# Finding the uniaxial strain along x that gives MgO (rock salt) the wanted volume per atom

Using PBEsol in the unnamed plane-wave code, I search for the uniaxial strain along x at which the volume per atom of MgO (rock salt) equals 9.94 Å³, within 0.04 Å³. The settings at which I am able to carry out runs are -2.66, -0.69, 0 and +5.95 %.

My first run is at 0 %. The result is 9.35 Å³.

My result is too low at this point. Since stretching a crystal usually gives it more volume, the next setting should be +5.95 %. It gives 9.91 Å³.

That is close enough to the target of 9.94 Å³, and I stop after two runs.